Among 11 crystals that contain tin, I searched for one with a bulk modulus of 48.2 GPa, to within 7.0 GPa, calculating candidates one by one with LDA in the unnamed plane-wave code.

For reference, here is the mean nearest-neighbour distance of every candidate from earlier calculations.

```
candidate     structure  mean nearest-neighbour distance (Å)
Si7SnC8           F-43m                                1.889
SrSn2PbO6        P4/mmm                                2.177
SiGeSn2O8          Immm                                1.846
Si2Ge3Sn           P3m1                                2.412
WMo2Sn6            C222                                2.859
Mg2Sn      antifluorite                                2.885
GeSn        zinc blende                                2.623
MgSnO3              R-3                                2.024
CaCoNiSn2         I-4m2                                2.618
GeSn3              P2/m                                2.647
Si3SnC4           P-43m                                1.925
```

In earlier results for crystals that contain tin, the mean nearest-neighbour distance and the bulk modulus mostly move in opposite directions, with a larger mean nearest-neighbour distance usually meaning a lower bulk modulus. This guides my choice.

The first run, on WMo2Sn6, gives 149.5 GPa.

To bring the value down I go to a larger mean nearest-neighbour distance: Mg2Sn at 2.885 Å gives 46.8 GPa.

The result is close enough to 48.2 GPa, which makes this the crystal I was after.